## Locating the share of Se replaced by Te at which In4Se3S (Pm) reaches a target band gap

Calculations with RPBE in GPAW 26.7.0 determine at which share of Se replaced by Te the band gap of In4Se3S (Pm) comes to 0.291 eV within 0.010 eV. Before computing these values, we optimize the structures with PBE+D3(BJ). The available settings are limited to 0, 33.3, 66.7 and 100 %.

At 66.7 %, the first calculation yields 0.412 eV. The value exceeds the target. To find the direction, we run a second calculation at 33.3 %, which gives 0.430 eV. The value moves away from the target. We therefore turn to 100 %, on the opposite side, and obtain 0.285 eV. The result meets the target of 0.291 eV within the tolerance, so the search stops after three runs. Between the runs, exactly 0.291 eV corresponds to roughly 98.4 %.